For Co2Ni3Si10 (C2/m), the biaxial strain in the (001) plane is varied until the mean nearest-neighbour distance comes to 2.323 Å within 0.002 Å. Runs use VASP with PBE. Only the settings -2, -1, 0, +1 and +2 % are available for runs.

The search starts at 0 % with a result of 2.316 Å. The current value is too low. Since stretching a crystal usually moves its atoms apart, the next run uses +2 %, which gives 2.329 Å.

From a straight line through the last two results, the target lies near +1.1 %. At +1 %, the closest available setting, the result is 2.323 Å. With this result inside the tolerance, the search for 2.323 Å is complete.

For reference, the runs described above are listed below in the order they were carried out.

| strain (%) | mean nearest-neighbour distance (Å) |
|---|---|
| 0 | 2.316 |
| 2 | 2.329 |
| 1 | 2.323 |